Which of these 11 crystals that contain tin has a product of resistivity and mean free path of 9.0 ×10⁻¹⁶ Ω m², within 0.1 ×10⁻¹⁶ Ω m²? We find out by calculating product of resistivity and mean free path for one candidate after another with PBEsol in VASP.

Earlier calculations give us the Fermi velocity for each candidate, listed here:

```
candidate           mean Fermi velocity (×10⁵ m/s)
SrGeSn (P-6m2)                                7.21
CuSn3 (P4/mmm)                               10.90
Li2AuSn (F-43m)                              10.62
Zr3Sn (I4/mmm)                                3.23
AuPdSnSb (P3m1)                               8.66
NiAgSn2 (P-3m1)                               8.03
InAgSn (Imm2)                                10.98
CuPdSnSb (P3m1)                               9.14
AuSn3 (Cu3Au type)                            9.41
InCu2Sn (P-6m2)                              10.85
InAgAuSn (P3m1)                              10.58
```

Earlier results for crystals that contain tin show that those with a higher Fermi velocity mostly have a smaller product of resistivity and mean free path. We can use that to guide the choice.

Starting with AuPdSnSb, the result is 11.6 ×10⁻¹⁶ Ω m². Since the result is above the target, we pick InAgSn with its higher Fermi velocity of 10.98 ×10⁵ m/s. That gives 9.0 ×10⁻¹⁶ Ω m². This one meets the target of 9.0 ×10⁻¹⁶ Ω m² within the tolerance, which makes it the crystal we were after.